Let me now determine at which strain along [001] under uniaxial stress the band gap of SiO2 (I-42d) equals 6.312 eV to within 0.005 eV. I calculate it with r2SCAN, running Quantum ESPRESSO. Before these calculations, the structures had been relaxed with another method, namely PBEsol. The runs I have available cover -2, -1, 0, +1 and +2 % and nothing in between.

My first calculation is at 0 %. It gives 6.367 eV.

So far the result is too high, but one point alone does not show the direction. At +1 % I obtain 6.342 eV.

If the value changed linearly, the target would be reached at about +2.2 %. The closest available setting is +2 %. It gives 6.312 eV.

The result lies within the tolerance of the target, so I am done after three runs.